To locate the biaxial strain in the (001) plane giving a volume per atom of 11.90 Å³ (within 0.02 Å³) for GaN (zinc blende), a series of PBE calculations was run in Quantum ESPRESSO. The grid of settings comprised -0.75, 0, +0.75 and +1.5 % only.

The search began at -0.75 %, where the value was 11.68 Å³. The run so far had given a value that was too low. The next setting, +0.75 %, was taken on the side indicated because stretching a crystal usually gives it more volume. It yielded 11.85 Å³. A linear estimate from the last two runs placed the target near +1.19 %, so the next run was made at +1.5 %, the closest available setting. It gave 11.93 Å³. Although the target of 11.90 Å³ fell between the results of the adjacent settings +0.75 % and +1.5 %, neither was within the tolerance. The nearest result was 11.93 Å³, obtained with +1.5 %. Interpolating linearly gave an estimate of about +1.22 % for the target.